Finding the biaxial strain in the (001) plane that gives Zr2HfTiO8 (Immm) a wanted in-plane stress

Question: what biaxial strain in the (001) plane gives Zr2HfTiO8 (Immm) an in-plane stress of -9.9 GPa, within 1.0 GPa? Runs at several settings with PBEsol in VASP 6.6.1 answer it. The calculations are limited to -1.6, -0.8, +0.8 and +1.6 %, and no other settings are possible.

The first run, at -0.8 %, gives -5.0 GPa.

So far the result is too high. From physics we know that more stretching needs more tensile stress. Following that, the next run is at -1.6 %, which gives -10.4 GPa.

With this, the target -9.9 GPa is met within the tolerance. The search is complete.